Screening of crystals of three elements for a chosen density

The aim is a density of 5.58 g/cm³ (within 0.09 g/cm³) among 9 crystals of three elements. PBE calculations in SIESTA 5.4.2 treat one candidate at a time. For every candidate, mean atomic mass is known in advance:

| candidate | mean atomic mass (u) |
|---|---|
| AlCuAg (P3m1) | 66 |
| TiZnO3 (R3c) | 32 |
| Cd4Te3Se (Pm) | 114 |
| SrZrO3 (Imma) | 45 |
| SnSiO4 (P-42_1m) | 35 |
| Si5GeN8 (Pm) | 23 |
| Fe4Si3Ge (R3) | 48 |
| Sc6FeSb2 (P-62m) | 63 |
| AgGeN (P6_3mc) | 65 |

Earlier results for crystals of three elements indicate that those with a higher mean atomic mass mostly have a higher density, which is used to guide the search.

First in line is TiZnO3, with a density of 5.04 g/cm³. Next is Fe4Si3Ge, whose mean atomic mass of 48 u is higher. Its result is 6.90 g/cm³. The linear estimate for mean atomic mass is about 37 u. Of the remaining candidates, SnSiO4 (35 u) is nearest and returns 5.61 g/cm³. This crystal is the one sought, and the search ends after three runs.